The goal is a minimum direct gap of 0.76 eV for SiGe2Sn (P6_3mc), within 0.04 eV. We vary the thickness of a hydrogen-capped film with (10-10) faces and calculate each setting with PBE in VASP. We take the structures from an earlier relaxation with PBEsol. Only 3.6, 7.1, 10.7 and 14.3 Å are available as settings for the runs.

Our first run uses 10.7 Å and returns 0.45 eV. Since the value is too low and one point gives no direction, we add a run at 7.1 Å, which yields 0.75 eV. With this result inside the tolerance, the search is complete.